There are 10 crystals that contain arsenic to choose from. We want a band gap of 0.603 eV, with a tolerance of 0.040 eV. SIESTA 5.4.2 computes one candidate at a time with RPBE. Before these calculations, the structures had been relaxed with PBE.

The table below lists the known mean atomic mass of each candidate.

| candidate | structure | mean atomic mass (u) |
|---|---|---|
| BaNi2As2 | I4/mmm | 80.91 |
| Al5As4P | Imm2 | 46.56 |
| Al2Ga2AsP2N | Cm | 43.04 |
| YMnAs2 | P4/nmm | 73.42 |
| Co2CuAuAs2 | P-4m2 | 88.04 |
| Cs2ZrAsP | Immm | 92.59 |
| GaAs | wurtzite | 72.32 |
| AlAuAsI | R3m | 106.44 |
| BaFeHgAs2 | I-4m2 | 108.72 |
| Al2In4As3P3 | P3m1 | 69.24 |

The choice rests on earlier results for crystals that contain arsenic. There, a higher mean atomic mass mostly comes with a smaller band gap.

1. YMnAs2 is calculated first. Its band gap is 0.000 eV.
2. Too low. The next candidate needs a lower mean atomic mass. We take Al5As4P, at 46.56 u. The result is 1.567 eV.
3. The last two results define a straight line. It reaches the target at a mean atomic mass of roughly 63.08 u. The nearest candidate left is Al2In4As3P3, at 69.24 u, which gives 0.622 eV.

This crystal meets the target of 0.603 eV. The search stops here.